## Setting the strain normal to the plane of HfO2 (Pca2_1) through control of biaxial strain in the (001) plane

The question addressed here is at which biaxial strain in the (001) plane the strain normal to the plane of HfO2 (Pca2_1) equals 1.02 % to within 0.10 %. Calculations with PBEsol in GPAW 26.7.0 are used to answer it. The available runs are restricted to the settings -1.5, -0.75, +0.75 and +1.5 %.

The initial run is made at +1.5 % and gives -0.96 %. The last value was too low. Because a crystal that is stretched in a plane usually gets thinner across it, the search continued at +0.75 %, where the value is -0.50 %. A linear estimate from the last two runs places the target near -1.73 %. The closest setting available, -1.5 %, yields 1.06 %. The value is within the tolerance of the target, so the search stops here, after three runs in total.